**Which share of Br replaced by Cl brings Sr2IBr3 (P-6m2) to the wanted volume per atom?**

We calculate the volume per atom of Sr2IBr3 (P-6m2) with PET-OMAD-S in UPET at several values of the share of Br replaced by Cl, and stop when it reaches 45.214 Å³ within 0.300 Å³. At present the workflow accepts just the settings 0, 33.3, 66.7 and 100 %.

At 100 %, the first calculation yields 41.952 Å³. Because the first run starts at the end of the available range and falls short of the target, the search continues only on the remaining side. Setting 66.7 % follows and yields 42.941 Å³.

The direction is right and the step too small. We go on to 33.3 % and get 45.383 Å³. The value is close enough to 45.214 Å³, so no further runs follow. If we interpolate between the runs, exactly 45.214 Å³ falls at about 35.6 %.